I look among 11 films with (100) faces for one with an ionisation energy of 4.999 eV within 0.100 eV, calculating each candidate in turn with PBEsol in the unnamed code.

I list below the band gap of each candidate, as known from earlier calculations.

| candidate | crystal structure | film | band gap (eV) |
|---|---|---|---|
| GaInAg2Se4(100) | I-4 | 12.0 Å | 0.5 |
| TaZn2N3(100) | Cmc2_1 | 14.6 Å | 2.1 |
| Pb3O4(100) | Pbam | 17.0 Å | 1.1 |
| CaLi2SiO4(100) | I-42m | 12.6 Å | 3.9 |
| CaPbH4(100) | Pmn2_1 | 7.2 Å | 1.0 |
| MgTaNbO6(100) | P-42_1m | 7.1 Å | 2.8 |
| In5Sb2P3(100) | Imm2 | 6.5 Å | 0.4 |
| Cu2GeS3(100) | Imm2 | 3.7 Å | 0.7 |
| CsAg3S2(100) | C2/m | 7.3 Å | 0.9 |
| AgSbS(100) | Pnma | 12.3 Å | 0.2 |
| SrTiO3(100) | I4/mcm | 5.5 Å | 3.2 |

Earlier results for films with (100) faces show that those with a larger band gap mostly have a higher ionisation energy. I used this to choose among the candidates.

The first candidate is GaInAg2Se4(100), with an ionisation energy of 5.696 eV.

To bring the value down, I pick AgSbS(100), with a smaller band gap (0.2 eV), and get 4.654 eV.

Drawing a straight line through the last two results, I expect the target at a band gap of about 0.3 eV. In5Sb2P3(100), with 0.4 eV, is nearest and gives 4.988 eV.

This is the crystal I was looking for.